The task in this exercise is to find the pressure that brings the Fermi velocity of Pt (fcc) to 4.149 ×10⁵ m/s, to within 0.020 ×10⁵ m/s, using PBE as implemented in SIESTA. Calculations are available only at the following settings: 0, 5, 10 and 15 GPa.

Starting at 0 GPa, the calculation yields 4.028 ×10⁵ m/s. Here the first result is too low, and it came from an extreme setting. That leaves settings on one side only. Taking 10 GPa next, we obtain 4.248 ×10⁵ m/s.

Fitting a straight line to the last two results puts the target at roughly 5.5 GPa. Running at 5 GPa, the nearest setting, gives 4.148 ×10⁵ m/s. This is within the tolerance, so the search ends.

The table below lists every run described above, in the order in which it was made.

| pressure (GPa) | mean Fermi velocity (×10⁵ m/s) |
|---|---|
| 0 | 4.028 |
| 10 | 4.248 |
| 5 | 4.148 |